## Target substitution energy among point defects in crystals that contain magnesium

Search over 17 point defects in crystals that contain magnesium for a substitution energy of 10.4 eV within 0.4 eV. Method: PBE in VASP, one candidate per run.

The table lists the change in volume per atom of every candidate, as known from earlier calculations.

```
candidate  crystal structure                      defect  change in volume (%)
Mg4ZnO5                 R-3m  Cu-doped, cell of 40 atoms                   0.0
Mg3P2                   Ia-3  Ge-doped, cell of 40 atoms                   1.0
Mg3ZnN                 Pm-3m  Co-doped, cell of 35 atoms                  -0.7
Mg6HgSn               P4/mmm  Ga-doped, cell of 32 atoms                  -1.0
Mg4P2Se               P4/mmm  Ag-doped, cell of 28 atoms                   0.8
BaMg2Al2                  Cm  Si-doped, cell of 30 atoms                  -1.1
MgZn2O3                 Imm2  Al-doped, cell of 30 atoms                  -0.1
Mg2Zn3O5                C2/m   F-doped, cell of 30 atoms                   2.8
Mg2TeSe                P-4m2  Br-doped, cell of 32 atoms                  -0.4
Mg2TiGeO6                 R3  Bi-doped, cell of 40 atoms                   3.9
MgZn3O4                 Amm2  Fe-doped, cell of 32 atoms                   0.2
MgTe2                   Pa-3   I-doped, cell of 24 atoms                   0.8
Mg6SnPbO2              Fm-3m   B-doped, cell of 30 atoms                   3.3
MgO                rock salt  As-doped, cell of 54 atoms                   4.9
MgAl2                   Cmcm  Cd-doped, cell of 36 atoms                   1.0
Mg5ZnO6                 P2/m  Cu-doped, cell of 48 atoms                  -0.1
MgH2SeO5                C2/c   S-doped, cell of 36 atoms                  -2.1
```

The choice is guided by earlier results for point defects in crystals that contain magnesium: a larger change in volume per atom mostly means a higher substitution energy.

The first candidate is Bi-doped Mg2TiGeO6, with a substitution energy of 5.8 eV. The result is too low. As-doped MgO, with the larger change in volume per atom of 4.9 %, follows and gives 10.5 eV. This matches 10.4 eV within the tolerance, so this crystal is the one looked for.